Finding the biaxial strain in the (001) plane at which Zr3GeO8 (I-42m) reaches a chosen minimum direct gap

Using GPAW with GLLB-SC, several runs were made to find the biaxial strain in the (001) plane at which Zr3GeO8 (I-42m) has a minimum direct gap of 7.10 eV, allowing a difference of 0.02 eV. Before these calculations, the crystal structures were relaxed with PBEsol, which is another method. Only a fixed set of settings is available for the runs, namely 0, +0.8, +1.6 and +2.4 %.

The value at 0 %, the first setting tried, is 7.21 eV. Since the first result was too high and it came from the setting at the very end of the range, the search had to move in the only direction left. This led to +1.6 %, which gave 6.98 eV. Following a straight line through the last two points, the target should be reached at about +0.77 %. At +0.8 %, the closest setting available, the result is 7.10 eV. This is within the tolerance of the target, so the search ends here.